A bulk modulus of 152.88 GPa, within 5.00 GPa, was sought among 14 crystals of space group I4mm that contain nickel by calculating one candidate at a time with PET-OMat-S in UPET.

Values of the formation energy, obtained in earlier calculations, are available for all candidates and are listed below.

| candidate | formation energy (eV/atom) |
|---|---|
| Al2NiAgRu | -0.42 |
| Cs2NiBrCl5 | -1.34 |
| CoNiIrSi6 | -0.44 |
| Fe2Co3Ni2 | 0.01 |
| Co3Ni2Pd2 | 0.04 |
| SrNiGe3 | -0.46 |
| Co3Ni2W2 | 0.09 |
| Fe4CoNi5Ru2 | 0.04 |
| AlIn3Co2Ni2 | -0.09 |
| Nb3ZnNi | -0.06 |
| Mn4FeCo4Ni4Cu3 | 0.03 |
| NiCu4Ag2 | 0.06 |
| CoNiPd | 0.02 |
| LaAl3Ni | -0.56 |

Among crystals of space group I4mm that contain nickel, a higher formation energy has been found in earlier results to go mostly with a higher bulk modulus, and the choice of candidates was guided accordingly.

The calculation for Fe2Co3Ni2, taken first, gave 169.75 GPa.

A crystal with a lower formation energy was needed after this high value, and AlIn3Co2Ni2, at -0.09 eV/atom, was calculated, giving 127.25 GPa.

Drawing a straight line through the last two results gives a formation energy of about -0.03 eV/atom. Calculation of Nb3ZnNi, the nearest remaining candidate at -0.06 eV/atom, yielded 154.61 GPa.

This crystal is thus the one that was looked for, and no further candidates were calculated.